The task is to pick out, from 16 crystals that contain tin, one that has a maximum zone-centre phonon frequency without LO shift of 161.53 cm⁻¹ within 20.00 cm⁻¹. We calculate the maximum zone-centre phonon frequency without LO shift for a single candidate at a time with r2SCAN+rVV10, run in the unnamed code.

We already know the mean atomic mass for all candidates, and it is listed below.

```
candidate	structure	mean atomic mass (u)
Y2CoSn8	P4/mmm	107.9
SnSe	Pnma	98.8
NbSnS4	P-3m1	56.6
Sn3TeSeS	P3m1	99.1
TiSnPb2O6	P4mm	67.7
TiSnS4	P2/m	49.1
SrSnO2	P4mm	59.6
La2SnPbO6	R-3	70.0
ZnSn3O4	I4mm	60.7
TaInSn2O6	P4/mmm	62.9
HfAl2SnO6	P4/mmm	44.7
SiSnS4	P-4m2	45.8
Ge3SnTe2Se2	Pm	93.7
MgSn3O4	Cm	55.6
SnAsBr	P3m1	91.2
CuSnO2	P4mm	53.6
```

To choose among the candidates, we rely on earlier results for crystals that contain tin. In those, a higher mean atomic mass has mostly been accompanied by a lower maximum zone-centre phonon frequency without LO shift.

Our first choice is MgSn3O4. Its maximum zone-centre phonon frequency without LO shift turns out to be 597.49 cm⁻¹. The result is too high. Following our rule, we turn to Ge3SnTe2Se2, which has a higher mean atomic mass of 93.7 u, and obtain 209.84 cm⁻¹. A linear estimate from the last two results gives a mean atomic mass of about 98.4 u. The closest remaining candidate is SnSe, at 98.8 u. The result is 193.24 cm⁻¹. This is too high, so we next try a crystal with a higher mean atomic mass: Sn3TeSeS, whose mean atomic mass is 99.1 u. It gives 195.92 cm⁻¹. The result for Sn3TeSeS has moved away from the target, against our rule of thumb, which shows that the mean atomic mass is not all that matters. We continue the search from here. To bring the value down toward the target, we pick a crystal with a higher mean atomic mass, namely Y2CoSn8 with 107.9 u. It yields 169.03 cm⁻¹. With this result we have found the crystal we were after, and no further calculations are needed. In total, the search for 161.53 cm⁻¹ took five runs.